## Effect of biaxial strain in its plane on the band gap of Bi2S3 (single layer), with a target value in view

Using HSE06 in VASP, I look for the biaxial strain in its plane at which Bi2S3 (single layer) reaches a band gap of 2.005 eV, within 0.010 eV. The crystal structures were relaxed beforehand with r2SCAN. I can run calculations only at the following settings: -2, -1, 0, +1 and +2 %.

Run one, at −2 %: 2.276 eV. My first run used the setting at one end of the range, and its result came out too high. That leaves only settings on one side, so I ran −1 % next, which gives 2.269 eV. Since the last step helped but did not suffice, I go further, to +1 %, and obtain 2.109 eV. The linear estimate from the last two runs is about +2.3 %. I run the closest setting, +2 %, and get 2.011 eV. The value is close enough to 2.005 eV, so I end the search after four runs.

All runs from this brief appear below in the order in which they were made.

```json
[
  {"strain (%)": -2, "band gap (eV)": 2.276},
  {"strain (%)": -1, "band gap (eV)": 2.269},
  {"strain (%)": 1, "band gap (eV)": 2.109},
  {"strain (%)": 2, "band gap (eV)": 2.011}
]
```